Picking one of the crystals that contain phosphorus by its effective hole mass

We search 9 crystals that contain phosphorus for one with an effective hole mass of 0.28 mₑ, give or take 0.01 mₑ, running PBE in Quantum ESPRESSO 7.5 for one candidate at a time. Below, the table gives each candidate with its band gap from earlier calculations.

| candidate | structure | band gap (eV) |
|---|---|---|
| B6AsP2N3 | P31m | 0.485 |
| Ga4InP5 | Imm2 | 1.181 |
| GaPSe4 | I-4 | 1.479 |
| Al2PCl | Pmn2_1 | 0.597 |
| GaP | wurtzite | 1.291 |
| Ga3As2P | I-4m2 | 0.586 |
| B4PN3 | P-43m | 1.727 |
| Ga8As7P | Pm | 0.299 |
| AlGa2As2P | I-4m2 | 1.077 |

For crystals that contain phosphorus, earlier results link a larger band gap to a larger effective hole mass in most cases. That guides which candidate comes next. First candidate: AlGa2As2P. Its effective hole mass comes out at 0.16 mₑ. Too low. We pick GaP with a larger band gap of 1.291 eV and obtain 0.24 mₑ. From the last two results, a straight line places the target at a band gap of about 1.398 eV. GaPSe4, with 1.479 eV, lies closest and yields 0.75 mₑ. End of search: three runs give no match. Going by the rule and the results, the wanted crystal needs a band gap from 1.291 eV to 1.479 eV. The remaining candidates all lie outside that window, and GaP comes closest with 0.24 mₑ.